Our goal here is a strain normal to the plane of -0.3 % for SiSn2C (R3m), within 0.1 %. We vary the biaxial strain in the (0001) plane and calculate each setting with PET-OMAD-S in UPET. Here the calculations cover -1, -0.5, +0.5 and +1 % and no other settings.

Our first try is at +1 %, and it comes out at -0.6 %. Right now we are too low. Here the physics helps: a crystal that is stretched in a plane usually gets thinner across it. That points us to -0.5 %, which gives 0.3 %. Fitting a straight line to the last two results, we land at roughly +0.50 %. The closest setting is +0.5 %, and there we get -0.3 %. That falls inside the tolerance around the target, and we are done after three runs.